Using EAM in LAMMPS, we searched for the pressure at which the mean nearest-neighbour distance of Al2Ni5Pt (R-3m) equalled 2.457 Å within 0.002 Å. Only 0, 2, 4 and 6 GPa were open to calculation, so the answer had to be chosen from among these values.

The search started with a run at 0 GPa, which gave 2.493 Å. The result so far was too high. Since pressure usually brings the atoms closer together, the next run used 4 GPa, which gave 2.468 Å. Treating the last two results as lying on a straight line gave an estimate of about 5.8 GPa, so the next run was made at 6 GPa, yielding 2.457 Å. With the result inside the tolerance around the target of 2.457 Å, the search finished after three runs.